## Which of the crystals of two elements has the wanted net spin moment per atom

I want to find, among 12 crystals of two elements, one with a net spin moment per atom of 0.62 μB within 0.05 μB. Each candidate is calculated separately with revPBE in VASP 6.6.1. I took the crystal structures from earlier relaxations with PBE.

Here is the density of states near the Fermi level of each candidate as known from earlier calculations.

```
candidate,structure,DOS within 0.2 eV of the Fermi level (states/eV per atom)
NiPt,P4/mmm,1.406
VO2,rutile,0.505
FeNi3,Cu3Au type,0.758
VO2,I4_1/amd,0.664
VO2,fluorite,0.675
Fe3Pt,Cu3Au type,1.095
FeSi,P6/mmm,0.692
FeNi,C2/m,0.931
FeSi,C2/m,0.621
FeSi,rock salt,1.460
Co3Rh,Cu3Au type,1.316
Co3Rh,P-6m2,1.013
```

Earlier results for crystals of two elements show that those with a higher density of states near the Fermi level mostly have a larger net spin moment per atom. I use this to choose the next candidate. The first candidate is FeSi (C2/m). Its net spin moment per atom is 0.55 μB. The result is below the target. Next I try VO2 (fluorite), whose density of states near the Fermi level is higher (0.675 states/eV per atom), and obtain 0.33 μB. The result for VO2 (fluorite) moved away from the target, against the rule of thumb. So the density of states near the Fermi level is not all that counts, and I continue the search. To bring the value up I need a higher density of states near the Fermi level, so I calculate FeNi3 (0.758 states/eV per atom) and find 1.20 μB. The straight line through the last two results crosses the target at a density of states near the Fermi level of about 0.703 states/eV per atom. I therefore calculate FeSi (P6/mmm) (0.692 states/eV per atom), which gives 0.59 μB. This is the crystal I was looking for, found after four runs.